With PET-MAD-S 1.6 in UPET 0.3.1, the longitudinal speed of sound of 12 crystals that contain hafnium is calculated in turn to find one within 0.100 km/s of 8.036 km/s. The mean nearest-neighbour distance of the candidates, taken from earlier calculations, is listed below.

| candidate | mean nearest-neighbour distance (Å) |
|---|---|
| HfTiTa2N4 (Pmm2) | 2.183 |
| HfTiNb2N4 (P2/m) | 2.173 |
| Hf4PdPt3Ge4 (P-43m) | 2.642 |
| Hf3NbN4 (C2/c) | 2.222 |
| ZrHfB4 (Immm) | 2.052 |
| Zr2HfN3 (C2/m) | 2.260 |
| Hf2Ti2SeS7 (Cm) | 2.455 |
| Sr2HfSe4 (I4/mmm) | 2.708 |
| ZrHf4C4N (Imm2) | 2.291 |
| Hf2GeN4 (I-42d) | 1.918 |
| HfRuTe (half-Heusler) | 2.714 |
| ZrHfSiGeO8 (P-1) | 1.863 |

Earlier results for crystals that contain hafnium show that those with a larger mean nearest-neighbour distance mostly have lower values of longitudinal speed of sound. This guides the choice.

Calculated first, Hf3NbN4 gives 5.705 km/s. That is too low, so a crystal with a smaller mean nearest-neighbour distance comes next: ZrHfSiGeO8, with 1.863 Å. It gives 8.014 km/s. The search therefore ends here with the crystal sought.